Which of 13 crystals that contain cadmium has a bulk modulus of 38 GPa, within 5 GPa? The bulk modulus is calculated with rev-vdW-DF2 in VASP, one candidate at a time.

Values of the mean nearest-neighbour distance for all candidates come from earlier calculations and are shown here.

| candidate | structure | mean nearest-neighbour distance (Å) |
|---|---|---|
| CdPb2I6 | P3m1 | 3.1728 |
| CdGeSe | P3m1 | 2.7964 |
| CdH2O2 | P-3m1 | 1.2491 |
| CdPbBr4 | P2/m | 2.8628 |
| CdFeO2 | P4/mmm | 2.0704 |
| CdPbCl4 | P2/m | 2.7146 |
| CdPb2Br6 | P3m1 | 2.9743 |
| CdO | rock salt | 2.3717 |
| CdSe | NiAs type | 2.8627 |
| Cd2TeSe | P4/mmm | 2.9463 |
| CdTe | wurtzite | 2.8427 |
| CdPb2Cl6 | P3m1 | 2.8347 |
| MgCdO2 | P4/nmm | 2.1264 |

Since earlier results for crystals that contain cadmium show that those with a larger mean nearest-neighbour distance mostly have a lower bulk modulus, the mean nearest-neighbour distance of each candidate offered a guide to where its bulk modulus would lie.

For the first candidate, MgCdO2, the calculated bulk modulus is 141 GPa. The result lies above the target. The next candidate therefore has a larger mean nearest-neighbour distance: CdPb2I6, at 3.1728 Å, which gives 15 GPa. According to a straight line through the last two results, a mean nearest-neighbour distance of about 2.9818 Å should meet the target. The closest of the remaining crystals is CdPb2Br6, with 2.9743 Å, which gives 17 GPa. With the value too low, a candidate with a smaller mean nearest-neighbour distance follows. CdGeSe, whose mean nearest-neighbour distance is 2.7964 Å, gives 36 GPa. With this, the search has found the crystal it was looking for after four runs.